For 9 crystals that contain caesium, the aim is to find one with a minimum direct gap of 4.35 eV (tolerance 0.10 eV). The minimum direct gap was obtained one candidate at a time, using GLLB-SC in GPAW 26.7.0. The structures used were not relaxed with the present method but had been relaxed earlier with r2SCAN.

Already known for each candidate is the mean atomic mass, as listed here:

```
candidate	structure	mean atomic mass (u)
CsKSnH6O6	R3	26.2
Cs2LiInCl6	R-3m	60.0
CsI3	Pnma	128.4
CsSnI3	cubic perovskite	126.5
Cs2TeCl6	Fm-3m	67.3
CsAu	CsCl type	164.9
CsHgF3	cubic perovskite	78.1
CsCu2Cl3	Cmcm	61.1
Cs2TiF6	P-3m1	47.5
```

The choice was guided by a trend seen in earlier results for crystals that contain caesium: a higher mean atomic mass mostly comes with a smaller minimum direct gap.

Cs2LiInCl6 was calculated first and gives 6.01 eV. Too high a value is obtained, so the search moves to a higher mean atomic mass. Cs2TeCl6, at 67.3 u, gives 4.35 eV. This crystal is thus the one that was sought, found after two runs.